At which pressure does the minimum direct gap of MgGeO3 (R-3) come to 4.415 eV, within 0.030 eV? We answer this with PBEsol runs in VASP 6.6.1. The only settings we can calculate are 0, 4, 8 and 12 GPa.

We start at 0 GPa and get 4.069 eV. The first run sits at an end of the available settings and comes out too low. That leaves settings on one side only. Next is 8 GPa, which gives 4.429 eV. The result falls within the tolerance, and the search ends.